**Finding a wanted formation energy among crystals of space group C2/c**

The aim is to find, among 10 crystals of space group C2/c, a crystal whose formation energy is -2.3139 eV/atom within 0.0800 eV/atom. We use PBEsol in GPAW 26.7.0 and calculate one candidate at a time.

Below, each candidate is shown with its mean atomic mass, which is known beforehand.

| candidate | mean atomic mass (u) |
|---|---|
| Zr3HfSe8 | 90 |
| Zn2Te3O8 | 49 |
| Na3Bi2 | 97 |
| MgZnO2 | 30 |
| Al2O3 | 20 |
| CoCu3 | 62 |
| K3Bi2 | 107 |
| Rb3Bi2 | 135 |
| TaBiO4 | 76 |
| Na3ClF2 | 24 |

In earlier results for crystals of space group C2/c, a higher mean atomic mass usually came with a higher formation energy. The search makes use of this.

For CoCu3, the first candidate, the formation energy is 0.1150 eV/atom.

This is too high, so we go to a crystal with a lower mean atomic mass: Al2O3, whose mean atomic mass is 20 u. It gives -2.9061 eV/atom.

A linear estimate from the last two results places the target near a mean atomic mass of 28 u. The closest remaining candidate is MgZnO2, with 30 u. It gives -2.0712 eV/atom.

From the last two results, a linear estimate suggests a mean atomic mass of about 27 u. We take Na3ClF2, the nearest remaining crystal at 24 u, and get -2.3471 eV/atom.

This is the crystal we were after, which ends the search after four runs.